This search varies the share of As replaced by Sb for Cs2MgAsI (Ima2) until its volume per atom comes within 0.2 Å³ of 39.7 Å³. Each run uses LDA in VASP 6.6.1. Runs are possible only at 0, 25, 50, 75 and 100 %.

Starting at 75 %, the calculation returns 42.5 Å³. That is too high. One run does not show which way to go, so a second run follows at 100 %. It gives 43.5 Å³.

The last two runs, joined by a straight line, point to about 5 %. The next run, at 0 %, the nearest available setting, gives 39.8 Å³. With this result inside the tolerance, the search ends. It takes three runs in all.